To find the biaxial strain in the (0001) plane at which AlN (wurtzite) has a lattice thermal conductivity at 300 K of 272.5 W/(m K) within 5.0 W/(m K), runs at several settings are calculated with PBEsol in VASP 6.6.1. Calculations are available only at -2, -1, 0, +1 and +2 %.

At -1 %, the first calculation gives 337.6 W/(m K). Too high so far. A second run at +1 % is needed to see which way to go, and it gives 283.3 W/(m K). The last step went the right way but not far enough, so the next run is at +2 %, further on. It gives 256.0 W/(m K). The search ends without a match. Between +1 % and +2 %, two adjacent settings, the result crosses the target of 272.5 W/(m K), although neither comes within the tolerance. Of the two, +1 % comes closest with 283.3 W/(m K). Interpolating linearly gives a setting of about +1.4 %.

For reference, the runs are summarized below in the order in which they were performed.

| strain (%) | lattice thermal conductivity at 300 K (W/(m K)) |
|---|---|
| -1 | 337.6 |
| 1 | 283.3 |
| 2 | 256.0 |